### Search over biaxial strain in the (10-10) plane for a prescribed mean nearest-neighbour distance of Mg3Sb2 (P-3m1)

The question is at which biaxial strain in the (10-10) plane the mean nearest-neighbour distance of Mg3Sb2 (P-3m1) equals 2.845 Å, to within 0.002 Å. It is answered by PBEsol calculations carried out in VASP. Runs are available only at the following settings: -3, -2, -1 and 0 %.

Starting at 0 %, the result is 2.877 Å. As stretching a crystal usually moves its atoms apart, a value that is too high indicates on which side to continue. The next run uses −1 % and yields 2.865 Å.

The last two results, joined by a straight line, put the target near −2.7 %. The run is made at −3 %, the closest available setting, and gives 2.845 Å. The tolerance is met. No further runs are made.